**Finding the biaxial strain in the (0001) plane that gives SrMg2As2 (P-3m1) a desired maximum zone-centre phonon frequency without LO shift**

For SrMg2As2 (P-3m1), the biaxial strain in the (0001) plane is sought at which its maximum zone-centre phonon frequency without LO shift comes to 267.0 cm⁻¹, within 1.0 cm⁻¹, by means of PBE calculations performed with Quantum ESPRESSO. Calculations are available only at -3, -2, -1 and 0 %, so the answer can be given only in terms of these settings.

The first setting tried is -3 %, which gives 285.6 cm⁻¹. The opening run used a setting at the limit of the range, and its value turned out to be too high. This left only one side of the range open, so the search moved on to -2 %, where the value was 276.3 cm⁻¹.

A linear estimate based on the last two runs puts the target near -1.0 %. Since the closest setting available is -1 %, the run is made there, with a result of 266.6 cm⁻¹. With this value inside the tolerance, the search is complete, having taken three runs in total.